## Matching a required Fermi velocity within crystals of space group P-3m1

The task in this entry is to find, among 9 crystals of space group P-3m1, one whose Fermi velocity is 2.29 ×10⁵ m/s within 0.08 ×10⁵ m/s. Each candidate is calculated separately with AM05 in VASP. Before these calculations I relaxed the crystal structures with a different method, PBE.

Each candidate's mean atomic mass is given below. These values are known before the search starts.

```json
[
  {"candidate": "MnCrAs2", "mean atomic mass (u)": 64.2},
  {"candidate": "MnCrSb2", "mean atomic mass (u)": 87.6},
  {"candidate": "HfRuN2", "mean atomic mass (u)": 76.9},
  {"candidate": "TiFeS2", "mean atomic mass (u)": 42.0},
  {"candidate": "HfMoN2", "mean atomic mass (u)": 75.6},
  {"candidate": "HfVN2", "mean atomic mass (u)": 64.4},
  {"candidate": "HfWN2", "mean atomic mass (u)": 97.6},
  {"candidate": "MnCrP2", "mean atomic mass (u)": 42.2},
  {"candidate": "HfTiN2", "mean atomic mass (u)": 63.6}
]
```

For crystals of space group P-3m1, earlier results show that a higher Fermi velocity mostly comes with a higher mean atomic mass. This guides my choice among the candidates.

1. Beginning with HfWN2, I get 4.21 ×10⁵ m/s.
2. The value exceeds the target. Next comes HfTiN2, with a lower mean atomic mass of 63.6 u, and it gives 4.06 ×10⁵ m/s.
3. Since the result lies above the target, I choose a candidate with a lower mean atomic mass. It is TiFeS2 (42.0 u), and the result is 2.25 ×10⁵ m/s.

The search is complete after three runs, since this is the crystal sought.